To find where the lattice parameter c of Hf4CN3 (R-3m) comes to 10.5879 Å, within 0.0080 Å, we vary the share of Hf replaced by Zr and calculate each setting with PBEsol in VASP. We can compute the crystal only at 0, 37.5, 62.5, 87.5 and 100 %.

We start at 37.5 % and obtain 10.6467 Å. That is too high, and one run does not show which way to go, so we try 87.5 %. It gives 10.7243 Å. Wrong direction. We switch to the other side with 0 % and obtain 10.5851 Å. This one is within the tolerance, and the search finishes. If we interpolate between the runs, the setting for exactly 10.5879 Å is about 1.7 %.

The following table collects each calculation from the text, in the sequence in which it ran.

```
share replaced (%)    c (Å)
37.5                10.6467
87.5                10.7243
0                   10.5851
```